# Locating a required electron affinity among films that contain oxygen

Calculations with HSE03 in VASP are used to find which of 9 films that contain oxygen has an electron affinity of 4.302 eV to within 0.100 eV, treating one candidate at a time. All calculations used structures that had previously been relaxed with r2SCAN.

Values of the band gap from earlier calculations are available for all candidates and are collected below.

```
candidate       crystal structure    film  band gap (eV)
MgZnO2(11-20)                 R3m   6.5 Å          3.272
ZnO(110)                rock salt   9.1 Å          1.299
Zn2AgBO4(100)               I-42m  11.8 Å          1.867
ScOF(010)                  P2_1/c   7.7 Å          3.325
NbInO4(001)                  P2/c  10.3 Å          3.880
BiVO4(001)                 I4_1/a   5.8 Å          3.704
HfGeN2O(010)                   Cc  12.3 Å          2.713
TiSiO4(010)                  Cmmm   6.3 Å          2.696
ZrHfTi2O8(100)               Imm2  10.1 Å          2.997
```

In earlier results for films that contain oxygen, the band gaps and electron affinities mostly move in opposite directions: a larger band gap goes with a smaller electron affinity. The search draws on this.

The search starts with TiSiO4(010), for which the calculation gives 5.954 eV. As the value is too high, a candidate with a larger band gap is selected, namely BiVO4(001), with 3.704 eV. Its result is 4.318 eV. This satisfies the tolerance, so the crystal is the one sought. The search required two runs in total.